# Solving for biaxial strain in the (001) plane: the density of Mn2Cd2Te3Se (Cm)

At which biaxial strain in the (001) plane does the density of Mn2Cd2Te3Se (Cm) reach 5.42 g/cm³, within 0.01 g/cm³? PBEsol calculations in GPAW answer this. Runs are possible at 0, +1.5, +3 and +4.5 %, and at no other setting.

A first run at +1.5 % returns 5.36 g/cm³. We know that stretching a crystal usually lowers its density. With the current value too low, this points to 0 %, which yields 5.42 g/cm³. We accept this result, since it falls within the tolerance around the target 5.42 g/cm³. The search ends after two runs.